Calculations with SG4 in VASP 6.6.1 are used to determine the shear strain between [110] and [001] at which ZnTe (zinc blende) has a band gap of 1.264 eV, within 0.006 eV. Calculations are available only at 0, +1.12, +2.25 and +3.38 %, so the question can be answered only for these settings.

A first calculation is made at 0 % and gives 1.301 eV. Because the opening run at the extreme end of the range already produced a value above the target, the search could move in one direction only. At +1.12 % the result was 1.260 eV. With this value inside the tolerance, no further runs are needed.